Setting the lattice parameter c of YGaN2 (P-4m2) through the choice of pressure

The aim is the pressure that brings the lattice parameter c of YGaN2 (P-4m2) to 4.761 Å, within 0.007 Å. Calculations with PET-MAD-S 1.6 in UPET 0.3.1 answer this. Runs exist for 0, 2.5, 5 and 7.5 GPa and for no other setting.

A first run at 0 GPa gives 4.797 Å.

As pressure usually shortens the lattice parameters and the result so far is too high, the search moves to 2.5 GPa, giving 4.756 Å. This lies within tolerance, so the search stops after two runs.